Which of these 10 crystals that contain ruthenium has a c-axis product of resistivity and mean free path of 4.9 ×10⁻¹⁶ Ω m², within 0.8 ×10⁻¹⁶ Ω m²? We calculate the c-axis product of resistivity and mean free path one candidate at a time with r2SCAN in the unnamed plane-wave code. We already have the Fermi velocity for all candidates from earlier calculations. Here they are.

<table>
<tr><th>candidate</th><th>structure</th><th>mean Fermi velocity (×10⁵ m/s)</th></tr>
<tr><td>IrRu</td><td>P-3m1</td><td>5.574</td></tr>
<tr><td>LaRu2</td><td>P6/mmm</td><td>3.470</td></tr>
<tr><td>RhRu</td><td>P3m1</td><td>4.837</td></tr>
<tr><td>RhRu</td><td>R-3m</td><td>6.387</td></tr>
<tr><td>PtRhRu2</td><td>I4/mmm</td><td>5.067</td></tr>
<tr><td>AlRhRuMo</td><td>P4mm</td><td>4.992</td></tr>
<tr><td>Al2NiRu</td><td>P4/mmm</td><td>5.508</td></tr>
<tr><td>TiNbRu2</td><td>P4/mmm</td><td>3.699</td></tr>
<tr><td>Cu2Ru</td><td>CdI2 type</td><td>4.531</td></tr>
<tr><td>TiIrRuGe</td><td>P4mm</td><td>2.938</td></tr>
</table>

Earlier results for crystals that contain ruthenium show that those with a higher Fermi velocity mostly have a smaller c-axis product of resistivity and mean free path. We use this to choose the next candidate.

1. The first candidate is LaRu2, and its c-axis product of resistivity and mean free path comes out as 25.1 ×10⁻¹⁶ Ω m².
2. Too high, which points to a higher Fermi velocity. IrRu, at 5.574 ×10⁵ m/s, gives 5.8 ×10⁻¹⁶ Ω m².
3. That is too high, so the next pick has a higher Fermi velocity: RhRu (R-3m), at 6.387 ×10⁵ m/s. It gives 4.8 ×10⁻¹⁶ Ω m².

This is the crystal we were after, found after three runs.